We look for an elastic constant C33 of 94.4 GPa, within 10.0 GPa, among 15 crystals that contain strontium. The candidates are calculated one after the other with SevenNet-l3i5, run in SevenNet 0.13.0.

We start from values found in earlier calculations. The following table gives the volume per atom for each candidate.

| candidate | volume per atom (Å³) |
|---|---|
| Sr2Ti2P2OF2 (I4/mmm) | 17.44 |
| Sr2AlBiO6 (P4/mmm) | 13.47 |
| Sr2CrGeO6 (P-3m1) | 13.06 |
| SrFeCO2 (P4/mmm) | 12.12 |
| Sr2NiCuP2 (P-6m2) | 20.52 |
| SrSn2Sb2 (P-3m1) | 34.01 |
| Sr5AlIn4 (P4/mmm) | 33.09 |
| Sr6SiGeO2 (P4/mmm) | 26.24 |
| Sr2ZrRuO6 (P4/mmm) | 13.64 |
| BaSrRu2O6 (P4/mmm) | 13.03 |
| SrCa2Sb2 (P-3m1) | 36.50 |
| SrTiO3 (R3m) | 12.37 |
| SrHfAl2O6 (P4/mmm) | 10.20 |
| SrLiAl (P6_3/mmc) | 28.35 |
| SrCaSn2O6 (P4/mmm) | 13.67 |

We can make use of earlier results for crystals that contain strontium. In those, the volume per atom and the elastic constant C33 mostly move in opposite directions, so a larger volume per atom points to a lower elastic constant C33. The search opens with SrSn2Sb2, whose elastic constant C33 turns out to be 22.4 GPa. We are below the target, so the next crystal should have a smaller volume per atom. SrLiAl fits, with 28.35 Å³, and gives 28.2 GPa. Too low. To bring the value up, we move to a smaller volume per atom. The next candidate is Sr6SiGeO2 with 26.24 Å³, and it gives 74.1 GPa. That is too low, so next we pick a crystal with a smaller volume per atom: Sr2NiCuP2, at 20.52 Å³. It gives 93.1 GPa. We are now within the tolerance, so this is the crystal the search was meant to find.